The elastic constant C44 should be 30.3 GPa, within 4.0 GPa. Candidates: 10 crystals of four elements, calculated in turn with PET-OMAD-S in UPET. Each candidate's volume per atom is already known from earlier calculations, as listed below.

| candidate | structure | volume per atom (Å³) |
|---|---|---|
| InAg4Au2Sn | P3m1 | 18.476 |
| YAl2In2N5 | I-4m2 | 13.719 |
| YNi2B2C | I4/mmm | 10.555 |
| Na2LiInP2 | P-4m2 | 20.324 |
| Ba2YTaO6 | Fm-3m | 14.921 |
| Sc2GaInN4 | R-3m | 11.059 |
| ZrHf2C2N | P-3m1 | 12.131 |
| NaCa6LiN2 | P-6m2 | 28.139 |
| Ba2NbAlO6 | Fm-3m | 12.553 |
| Cu2AuPdSn2 | I4mm | 16.966 |

For crystals of four elements, earlier results link volume per atom and elastic constant C44: where the volume per atom is larger, the elastic constant C44 is mostly lower. This sets the order of the search.

The search starts at NaCa6LiN2, which gives an elastic constant C44 of 0.9 GPa.

The result is too low. Moving to a smaller volume per atom, Na2LiInP2 at 20.324 Å³ gives 21.3 GPa.

From the last two results on a straight line, the target lies at about 16.876 Å³ in volume per atom. The run on Cu2AuPdSn2 (16.966 Å³) gives 32.5 GPa.

The result is close enough to 30.3 GPa, and the search ends with this crystal.